# Matching a wanted net spin moment per atom within a set of crystals of space group Pmmm that contain palladium

Which of 10 crystals of space group Pmmm that contain palladium has a net spin moment per atom of 0.5 μB, within 0.1 μB? We calculate the net spin moment per atom for one candidate at a time, with PBEsol in Quantum ESPRESSO. We already have the density of states near the Fermi level for all candidates from earlier calculations. They are listed below.

```
candidate   DOS within 0.2 eV of the Fermi level (states/eV per atom)
FePd2Pt                                                           0.9
Co3Pd3Si2                                                         0.9
FeNiPdRh                                                          0.8
FeNiPdPt                                                          0.8
AlFePdRh                                                          0.9
Ni3Pd                                                             1.6
Mn2CoNi4Pd                                                        1.1
FeCoNiPd                                                          0.7
Fe2Ni4PdPt                                                        0.8
Fe2PdPt                                                           0.6
```

Among crystals of space group Pmmm that contain palladium, a higher density of states near the Fermi level mostly goes with a smaller net spin moment per atom. Earlier results show this. It guides our choice.

We begin with FeNiPdPt and obtain 1.2 μB.

Too high. We need a higher density of states near the Fermi level, so we take Mn2CoNi4Pd (1.1 states/eV per atom). It gives 1.2 μB.

The value is above the target. Next comes Ni3Pd, whose density of states near the Fermi level is higher at 1.6 states/eV per atom. The result is 0.6 μB.

It is within the tolerance, so the search ends with this crystal.